Target: a mean nearest-neighbour distance of 1.989 Å for Sc2AlInO6 (R3), within 0.001 Å. Parameter: pressure. Method: MACE-MPA-0 in MACE. Runs are limited to 0, 2, 4 and 6 GPa.

At 0 GPa, the calculated value is 1.997 Å. So far the value is too high. It is known that pressure usually brings the atoms closer together. The next setting is therefore 2 GPa, which gives 1.989 Å. This meets the target of 1.989 Å within the tolerance, and the search stops here.